This section looks for a maximum zone-centre phonon frequency without LO shift of 197 cm⁻¹ among 12 crystals that contain copper, with a tolerance of 7 cm⁻¹. Calculations use PET-OMAD-S in UPET and are done one by one.

The table below gives the known mean atomic mass for each candidate.

```json
[
  {"candidate": "ZrZnCu2Se4 (I-4)", "mean atomic mass (u)": 75},
  {"candidate": "Al2Cu (Cmcm)", "mean atomic mass (u)": 39},
  {"candidate": "CuAgAs2S2 (Pmn2_1)", "mean atomic mass (u)": 64},
  {"candidate": "AlCuIr2 (P4/mmm)", "mean atomic mass (u)": 119},
  {"candidate": "GaCu6Sn (Pmm2)", "mean atomic mass (u)": 71},
  {"candidate": "CuPN2 (I-42d)", "mean atomic mass (u)": 31},
  {"candidate": "Zr2Cu (I4/mmm)", "mean atomic mass (u)": 82},
  {"candidate": "Al2Cu (antifluorite)", "mean atomic mass (u)": 39},
  {"candidate": "Cu3Sn2Bi3 (P4mm)", "mean atomic mass (u)": 132},
  {"candidate": "Al4CuIr (I422)", "mean atomic mass (u)": 61},
  {"candidate": "Al3Cu (Cu3Au type)", "mean atomic mass (u)": 36},
  {"candidate": "InCu2Au (P-3m1)", "mean atomic mass (u)": 110}
]
```

Earlier data on crystals that contain copper show a trend. A higher mean atomic mass mostly comes with a lower maximum zone-centre phonon frequency without LO shift.

We start with Al2Cu (antifluorite), which gives 283 cm⁻¹.

Too high. Next is Al4CuIr, whose mean atomic mass is higher at 61 u. The result is 337 cm⁻¹.

The result for Al4CuIr moved away from the target, against the rule of thumb. The mean atomic mass is not all that counts. The search continues. To bring the value down, a crystal with a higher mean atomic mass is chosen. This is Zr2Cu (82 u), which gives 200 cm⁻¹.

This is the crystal sought. The search ends after three runs.